We ask at which pressure the band gap of ZnSe (zinc blende) reaches 2.754 eV, within 0.007 eV. HLE16 calculations in VASP answer this. The structures come from an earlier relaxation with r2SCAN. Calculations are available only at 0, 0.5, 1 and 2 GPa.

We start at 0 GPa. This gives 2.620 eV. The search began at an end of the available settings. That result falls short of the target. The next candidate is 1 GPa, on the only side left. It yields 2.689 eV. The last two runs suggest, by a straight line, about 1.94 GPa. The closest setting we can use is 2 GPa. It yields 2.754 eV. This is within the tolerance of the target, so the search stops.